Among 9 aluminium vacancies, one with a defect formation energy of 4.8 eV, within 0.4 eV, is sought. Candidates are calculated one at a time with PBE in the unnamed code.

Each candidate's outward shift of the neighbours is known from earlier calculations and appears in the following table.

| candidate | crystal structure | defect | mean outward shift of neighbours (Å) |
|---|---|---|---|
| GaAlP2 | Pmn2_1 | Al vacancy, cell of 31 atoms | -0.06 |
| Al2Mo | P4/mmm | Al vacancy, +0.75% biaxial strain in the (001) plane, cell of 47 atoms | -0.03 |
| YAlO3 | Pnma | Al vacancy, cell of 39 atoms | 0.15 |
| AlCu | R-3m | Al vacancy, cell of 31 atoms | -0.02 |
| Al5As3P2 | R3m | Al vacancy (site 3 of 5), cell of 69 atoms | 0.04 |
| Al2CuIr | Cmme | Al vacancy (12-fold site), cell of 31 atoms | -0.05 |
| Al5NiPt2Ru2 | P4mm | Al vacancy (next to 6 Al, 4 Pt and 4 Ru), cell of 39 atoms | -0.03 |
| TaNbAl2O8 | Pnc2 | Al vacancy (site 2 of 2), cell of 47 atoms | 0.18 |
| TaAlN2O | Cc | Al vacancy, cell of 39 atoms | 0.24 |

Earlier results for aluminium vacancies link outward shift of the neighbours and defect formation energy: where the outward shift of the neighbours is larger, the defect formation energy is mostly higher. This rule guides the search.

The first calculation, for the Al vacancy in Al2CuIr, gives 2.1 eV. That is too low, so a crystal with a larger outward shift of the neighbours comes next: the Al vacancy in Al5As3P2, with 0.04 Å. It gives 4.9 eV. It is therefore the crystal that was sought, and no further candidates need checking.